Screening crystals that contain oxygen for a target value of elastic constant C11

Among 12 crystals that contain oxygen, we look for one whose elastic constant C11 comes to 144.3 GPa within 10.0 GPa, calculating the elastic constant C11 with PBE in VASP for one candidate after another.

As a starting point, the following table lists the formation energy for each candidate, as known from earlier calculations.

```
candidate          structure  formation energy (eV/atom)
SiGeO4                 I-4m2                      −2.036
TaCdO3      cubic perovskite                      −1.991
Hf3SnO8                P-43m                      −3.015
La2SnPbO6                R-3                      −2.393
CsAg3O2                P-3m1                      −0.454
ScInO3              P6_3/mmc                      −2.500
SnCO4                    I-4                      −1.197
Bi2SeO2               I4/mmm                      −0.976
AlRuO3      cubic perovskite                      −1.086
Bi2TeO2               I4/mmm                      −0.901
Mg3Zn2CdO6              P3m1                      −1.957
Ba2ZrNbO6              Fm-3m                      −3.088
```

Earlier results for crystals that contain oxygen show that those with a higher formation energy mostly have a lower elastic constant C11. This guides the choice among the candidates. The first candidate is Bi2TeO2, whose elastic constant C11 comes out as 132.3 GPa. As the last result is too low, we move to AlRuO3, whose formation energy is lower at −1.086 eV/atom, and obtain 298.9 GPa. A straight line through the last two results puts the target at a formation energy of about −0.914 eV/atom. Of the candidates left, Bi2SeO2 comes nearest, with −0.976 eV/atom, and it gives 148.4 GPa. With this value inside the tolerance, the crystal in question has been found.